Calculations with PET-OMat-S in UPET 0.3.1 are used to find at which strain along [100] under uniaxial stress the volume per atom of AgAu (P4/mmm) comes to 17.761 Å³, within 0.005 Å³. Runs could be performed at -1, 0, +1 and +2 % and at no other settings.

To begin with, a run at 0 % gives 17.804 Å³. The value so far was too high. Since stretching a crystal usually gives it more volume, the next run moved to -1 %, which gave 17.759 Å³. Since this is within the tolerance of the target value, the search was complete after two runs. Interpolating between the runs places the exact value of 17.761 Å³ at about -0.96 %.